The task is to identify which of 11 crystals of four elements has a density of 2.5 g/cm³, within 0.2 g/cm³. The density is calculated with PBEsol in Quantum ESPRESSO 7.5, one candidate at a time. Known values of the mean atomic mass are listed for each candidate in the table below.

```
candidate            mean atomic mass (u)
Si2GeSnO8 (P3m1)                     31.3
YSc2InN4 (I-4m2)                     43.7
RbNaTa4O12 (F-43m)                   56.9
Ba2Al2HgO6 (R-3m)                    56.8
Zn3Hg2SeS4 (R3m)                     80.5
Zr2TiMo2N5 (R-3m)                    49.2
TiTa4NbC6 (P3m1)                     78.1
ZrNbSiGe (Pmmm)                      71.2
VIn2PO8 (Amm2)                       36.6
Cu2HgSnSe4 (I-42m)                   95.3
MnFeNi4Pd2 (P4/mmm)                  69.8
```

For crystals of four elements, earlier results indicate that the density is mostly higher where the mean atomic mass is higher. This trend is used to choose the next candidate.

The first candidate is RbNaTa4O12, with a calculated density of 5.9 g/cm³. As the result exceeds the target, the next candidate should have a lower mean atomic mass. Si2GeSnO8, at 31.3 u, is chosen and yields 2.6 g/cm³. It is thus the crystal that was sought, and the search ends here.